This memo describes a search among 10 crystals of space group R3m for a crystal whose elastic constant C12 is 27.4 GPa, within 1.0 GPa. Each candidate is calculated in turn with rev-vdW-DF2 in VASP 6.6.1. Earlier calculations give the formation energy of each candidate, as listed below.

| candidate | formation energy (eV/atom) |
|---|---|
| In2TeSe | -0.369 |
| GaInSe2 | -0.500 |
| ReSeS | -0.246 |
| In2SeS | -0.536 |
| AlBAsN | -0.636 |
| Ga2TeSe | -0.419 |
| InPO3 | -1.675 |
| ZnSnS2 | -0.561 |
| BiSbTe3 | -0.175 |
| Al2TeSe | -0.526 |

In earlier results for crystals of space group R3m, the formation energy and the elastic constant C12 mostly move in opposite directions, so that a higher formation energy tends to mean a lower elastic constant C12. The candidates are picked with this in mind.

We start with Al2TeSe, which gives 20.5 GPa. This is too low, so the next candidate has a lower formation energy: AlBAsN, whose formation energy is -0.636 eV/atom. It gives 67.6 GPa. The result is above the target. We therefore move to a crystal with a higher formation energy, namely In2SeS (-0.536 eV/atom), which gives 21.6 GPa. The result is below the target. We therefore move to a crystal with a lower formation energy, namely ZnSnS2 (-0.561 eV/atom), which gives 28.6 GPa. After four runs, the search ends without a match. The results so far, together with the rule that guided the search, place the wanted crystal at a formation energy between -0.561 eV/atom and -0.536 eV/atom. None of the remaining candidates falls in that range. The closest result was that of ZnSnS2, at 28.6 GPa.